**Matching a target minimum direct gap within a set of crystals of four elements**

15 crystals of four elements are candidates. Goal: minimum direct gap 0.41 eV within 0.10 eV. The minimum direct gap of each is computed in turn with LDA in GPAW. The crystal structures were relaxed beforehand with PBE.

Candidates, with mean atomic mass as already known:

| candidate | structure | mean atomic mass (u) |
|---|---|---|
| CdGePN | P3m1 | 57.51 |
| Mg2ScTaO6 | Pmm2 | 37.05 |
| MgZnSeS | P3m1 | 50.18 |
| AlGaCu2Te4 | I-4 | 91.77 |
| Cd5PbTe5Se | P3m1 | 123.85 |
| MgCd5Se3S3 | P3m1 | 76.62 |
| Cs2TlBiBr6 | Fm-3m | 115.86 |
| Nb2MnCoSb2 | R3m | 90.53 |
| YPb2BiO6 | Fm-3m | 80.83 |
| AlGaB2N4 | Pm | 21.79 |
| Ba2HfTiO6 | P4mm | 59.70 |
| Na2Ta2S3O3 | R3 | 55.21 |
| ScTa2AlO8 | Imm2 | 46.82 |
| SiGe2SnO8 | P2 | 35.00 |
| AlGaCu2Se4 | I-4 | 67.46 |

For crystals of four elements, earlier results indicate that minimum direct gaps mostly fall as mean atomic masses rise. Candidates are chosen accordingly.

First candidate: Cs2TlBiBr6. Its minimum direct gap is 1.57 eV. Above target. Cd5PbTe5Se, whose mean atomic mass is higher at 123.85 u, gives 0.34 eV. This is the crystal that was sought. The search ends.